Finding the biaxial strain in its plane that gives In2BrCl (single layer) the wanted mean nearest-neighbour distance

At which biaxial strain in its plane does the mean nearest-neighbour distance of In2BrCl (single layer) come to 2.848 Å, within 0.002 Å? Calculations with r2SCAN in VASP answer this. The available settings are limited to 0, +1, +2 and +3 %, and no runs are possible between or beyond them.

A first run at +1 % gives 2.859 Å. The result is too high. To see which way to move, a second run is made at +3 %, giving 2.836 Å. A straight line through the last two runs reaches the target at about +2.0 %. The nearest available setting is +2 %, which gives 2.847 Å. That result is close enough to 2.848 Å, and the search stops.